## Setting the mean nearest-neighbour distance of FeCoNiPt (Pmmm) by shear strain between [001] and [010]

For FeCoNiPt (Pmmm), I searched for the shear strain between [001] and [010] that gives a mean nearest-neighbour distance of 2.5591 Å, within 0.0050 Å. The runs used PET-OMat-S in UPET. At the moment the only settings I can compute are 0, +1.8, +3.6 and +5.4 %.

I started at +5.4 %. That gives 2.5440 Å. Since the first run already used a setting at the end of the range, there was nowhere to go but back. Its value had been too low. I moved to +1.8 %. That run gives 2.5709 Å.

A linear estimate through the last two runs points to about +3.4 %. +3.6 % is the nearest setting available, and it gives 2.5675 Å. Between the neighbouring settings +3.6 % and +5.4 %, the result passes through 2.5591 Å. Neither of them lands within the tolerance, though. +3.6 % comes closest, with 2.5675 Å. If the result changed linearly between them, the target would sit at roughly +4.2 %.